Target: a volume per atom of 12.8 Å³ for LiO (P6_3/mmc), give or take 0.4 Å³. The setting to find is the share of O replaced by S. Calculations are done with MACE-MPA-0 in MACE. The available settings are 0, 25, 50, 75 and 100 %. There are no runs at any other setting.

The first calculation, at 75 %, yields 14.5 Å³.

That is too high, and one run does not tell us which way to go. So a second run at 50 %: it gives 12.6 Å³.

That is close enough to 12.8 Å³, within the tolerance, so the search ends after two runs.

Between the runs, interpolation puts exactly 12.8 Å³ at roughly 52.6 %.